This section searches 11 selenium vacancies for one with a defect formation energy of 3.166 eV, to within 0.100 eV. Candidates are calculated one at a time with r2SCAN+D3(BJ) in the unnamed code.

Earlier calculations give the maximum shift of a host atom for each candidate, as shown in the following table.

```json
[
  {"candidate": "Hf3Se5S", "crystal structure": "Cm", "defect": "Se vacancy (site 2 of 5), cell of 26 atoms", "max. shift of a host atom (Å)": 0.31},
  {"candidate": "Se", "crystal structure": "P3_121", "defect": "Se vacancy, cell of 26 atoms", "max. shift of a host atom (Å)": 0.42},
  {"candidate": "AuSe", "crystal structure": "C2/m", "defect": "Se vacancy (site 1 of 2), cell of 23 atoms", "max. shift of a host atom (Å)": 0.88},
  {"candidate": "MoSeS", "crystal structure": "P-6m2", "defect": "Se vacancy, cell of 23 atoms", "max. shift of a host atom (Å)": 0.06},
  {"candidate": "W2Se3S", "crystal structure": "P3m1", "defect": "Se vacancy (site 1 of 3), cell of 23 atoms", "max. shift of a host atom (Å)": 0.09},
  {"candidate": "Hf4TiSe10", "crystal structure": "P-3m1", "defect": "Se vacancy (site 1 of 5), cell of 44 atoms", "max. shift of a host atom (Å)": 0.33},
  {"candidate": "Mo4Se5S3", "crystal structure": "Cm", "defect": "Se vacancy (site 5 of 5), cell of 23 atoms", "max. shift of a host atom (Å)": 0.06},
  {"candidate": "Hf5Te3Se7", "crystal structure": "P3m1", "defect": "Se vacancy (site 7 of 7), cell of 59 atoms", "max. shift of a host atom (Å)": 0.05},
  {"candidate": "TiPt2SnSe8", "crystal structure": "P3m1", "defect": "Se vacancy (site 1 of 8), cell of 35 atoms", "max. shift of a host atom (Å)": 0.40},
  {"candidate": "Hf4TiSe8S2", "crystal structure": "P3m1", "defect": "Se vacancy (site 3 of 8), cell of 44 atoms", "max. shift of a host atom (Å)": 0.32},
  {"candidate": "Bi2TeSe2", "crystal structure": "R-3m", "defect": "Se vacancy, cell of 34 atoms", "max. shift of a host atom (Å)": 0.13}
]
```

Among selenium vacancies, earlier results show that those with a larger maximum shift of a host atom mostly have a lower defect formation energy. This trend guided the choice of candidates. For the Se vacancy in TiPt2SnSe8, the first candidate, the defect formation energy is 2.247 eV. As this is below the target, the next candidate is the Se vacancy in Bi2TeSe2, whose maximum shift of a host atom of 0.13 Å is smaller. Its calculation yields 1.909 eV. For the Se vacancy in Bi2TeSe2, the value moved away from the target rather than towards it. The maximum shift of a host atom therefore does not determine the outcome on its own, and the search goes on. Since the result lies below the target, the next candidate should have a smaller maximum shift of a host atom. This is the Se vacancy in Hf5Te3Se7, with 0.05 Å, and its calculation gives 4.370 eV. A linear estimate from the two most recent results places the target near a maximum shift of a host atom of 0.09 Å. Among the crystals left, the Se vacancy in W2Se3S, with 0.09 Å, is closest and yields 3.168 eV. Since this lies within the tolerance, the crystal in question is the one sought, and the search stops after four runs.